The task is to find, among 15 crystals of space group Fd-3m, one whose volume per atom is 20.3 Å³, within 1.0 Å³. Candidates are calculated one after another with PBE in the unnamed plane-wave code. The mean atomic masses of all candidates are available beforehand and listed here:

```
candidate,mean atomic mass (u)
Al,26.98
Be,9.01
La,138.91
ZnC3,25.35
CsSe,105.94
TiS2,37.33
Ca2Ag2O,62.38
Ca4PO,34.55
Ga3O4,39.02
BaN,75.67
InAs,94.87
AlN,20.49
NiGe,65.66
NaBe,16.00
MgF2,20.77
```

We choose candidates with one rule in mind: in earlier results for crystals of space group Fd-3m, those with a higher mean atomic mass mostly had a larger volume per atom.

1. The first candidate is Be, with a volume per atom of 8.2 Å³.
2. Because the result is too low, Ga3O4 is calculated next. Its mean atomic mass of 39.02 u is higher, and it yields 11.4 Å³.
3. The result is below the target, which points to a crystal with a higher mean atomic mass. For NiGe, with a mean atomic mass of 65.66 u, the value obtained is 13.8 Å³.
4. Following a straight line through the last two points, we look for a mean atomic mass near 137.81 u. That leads to La (138.91 u), with a result of 55.5 Å³.
5. The linear estimate from the last two results points to a mean atomic mass near 77.08 u. The nearest remaining crystal is BaN (75.67 u), which gives 21.1 Å³.

This is the crystal we were looking for, so the search ends here.